**Target formation energy within a set of crystals of space group Imm2**

Goal: find which of 13 crystals of space group Imm2 has a formation energy of −0.46 eV/atom, within 0.04 eV/atom. Candidates are calculated one at a time with PBEsol in VASP.

Each candidate's mean atomic mass is known beforehand:

\begin{tabular}{lr}
\hline
candidate & mean atomic mass (u) \\
\hline
V2SiSnO8 & 31 \\
In2Sb2Te4SeS & 109 \\
TaNb5As2P4 & 77 \\
TiVWN3 & 54 \\
ZrHfTa2NbC5 & 78 \\
Ge5Sn & 80 \\
NbBiAs2I2 & 118 \\
CoAgIr & 120 \\
ZnCd2Hg2S5 & 85 \\
Al3CoCu3 & 47 \\
NaLiAu2Ge2 & 95 \\
HfSi2SnC2 & 63 \\
Al2GaAs2P & 51 \\
\hline
\end{tabular}

For crystals of space group Imm2, earlier results link a higher mean atomic mass mostly to a higher formation energy. The next candidate is chosen accordingly.

Run 1, V2SiSnO8: −2.29 eV/atom. Too low. We move to a higher mean atomic mass and take In2Sb2Te4SeS (109 u), which gives −0.13 eV/atom. Linear estimate from the last two results: mean atomic mass about 97 u. Nearest remaining: NaLiAu2Ge2, with 95 u, giving −0.33 eV/atom. The last two results, joined by a straight line, point to a mean atomic mass near 86 u. Among those left, ZnCd2Hg2S5 at 85 u is closest, and it gives −0.47 eV/atom. This is the crystal that was looked for, and the search ends.